For NbAlCoRu (P4mm), the biaxial strain in the (001) plane is varied until the Fermi velocity comes to 2.80 ×10⁵ m/s within 0.02 ×10⁵ m/s. Runs use Elk with LDA. The structures were relaxed beforehand with PBEsol. Only the settings -2.4, -1.6, -0.8 and 0 % are available for runs.

The search starts at −1.6 % with a result of 2.75 ×10⁵ m/s. This is too low, and one run does not show which way to go, so a second run is made at −2.4 %. It gives 2.66 ×10⁵ m/s. Drawing a straight line through the last two runs puts the target at about −1.16 %. The run at −0.8 %, nearest to it, gives 2.86 ×10⁵ m/s. Between −1.6 % and −0.8 %, two neighbouring settings, the result passes 2.80 ×10⁵ m/s without either run falling within the tolerance. The best available setting is −1.6 %, with 2.75 ×10⁵ m/s, and a linear estimate puts the target at about −1.24 %.

The complete list of runs, in chronological order, is as follows.

| strain (%) | mean Fermi velocity (×10⁵ m/s) |
|---|---|
| −1.6 | 2.75 |
| −2.4 | 2.66 |
| −0.8 | 2.86 |